Among 11 crystals that contain nickel, one with a density of 5.444 g/cm³, within 0.300 g/cm³, was sought. Each candidate was calculated in turn with PBEsol in GPAW.

The mean atomic mass of every candidate was already known and is listed below.

```
candidate      structure  mean atomic mass (u)
LaFeNi4            P-6m2                  71.6
NiMoGe              I4mm                  75.8
Ni5Ge3              C2/c                  63.9
Ti2TaNbAl8Ni4       Fmm2                  51.3
InNiPd            P4/nmm                  93.3
Ba2NiWO6           Fm-3m                  61.3
MnNi2Pt             Pmm2                  91.9
NiPdPt2Si2         P-4m2                 101.9
NiSi           rock salt                  43.4
Hf2NiRu           P4/mmm                 129.2
TaAl2Ni           I4/mmm                  73.4
```

Earlier results for crystals that contain nickel showed that those with a higher mean atomic mass mostly had a higher density. This guided the choice of candidates.

InNiPd was taken as the first candidate. Its density was 9.937 g/cm³. Being too high, this pointed to a crystal with a lower mean atomic mass. The choice was Ti2TaNbAl8Ni4, with 51.3 u, and it gave 5.978 g/cm³. A straight line through the last two results put the target at a mean atomic mass of about 45.6 u. Of the crystals left, NiSi came nearest (43.4 u), and it gave 5.586 g/cm³. With this, the crystal matching 5.444 g/cm³ had been found, after three runs.